Screening crystals of space group Pm-3m for a chosen value of the density

Here the search runs over 14 crystals of space group Pm-3m, seeking a density of 11.803 g/cm³ within 0.400 g/cm³. We compute one candidate at a time, with RPBE in the unnamed plane-wave code.

The table below gives the known mean atomic mass of each candidate.

| candidate | mean atomic mass (u) |
|---|---|
| Sn | 119 |
| Ir | 192 |
| Na | 23 |
| Ca | 40 |
| Pd | 106 |
| Zn | 65 |
| Hf | 178 |
| Si | 28 |
| Sr | 88 |
| Bi | 209 |
| K | 39 |
| AlCo3C | 43 |
| Ru | 101 |
| Ni | 59 |

We choose with a rule drawn from earlier results for crystals of space group Pm-3m: a higher mean atomic mass mostly means a higher density.

We start with Pd, whose density comes out as 9.579 g/cm³.

That is too low, so next we take a crystal with a higher mean atomic mass: Hf, whose mean atomic mass is 178 u. It gives 11.556 g/cm³.

So this crystal is the answer, matching 11.803 g/cm³ closely enough.